The search is for a crystal among 9 crystals of space group P3m1 that contain arsenic whose lattice parameter a is 4.41 Å, within 0.02 Å. Candidates are calculated one at a time with revPBE in SIESTA 5.4.2.

The following table gives the known mean atomic mass of every candidate.

| candidate | mean atomic mass (u) |
|---|---|
| In2AsP | 84 |
| Al2AsP | 40 |
| Al3AsPN | 33 |
| Al3As2P | 44 |
| LiCrAsI | 65 |
| LiCrAsBr | 53 |
| MgSnAs2 | 73 |
| Ga2AsP | 61 |
| Ga6AsP5 | 54 |

Earlier results for crystals of space group P3m1 that contain arsenic show that those with a higher mean atomic mass mostly have a larger lattice parameter a. This relation guides the choice among the candidates. The calculation for the first candidate, Al3As2P, yields 4.03 Å. This is too low, so a crystal with a higher mean atomic mass comes next: MgSnAs2, with a mean atomic mass of 73 u. It gives 4.40 Å. With this result the search is complete after two runs, and this crystal is the one sought.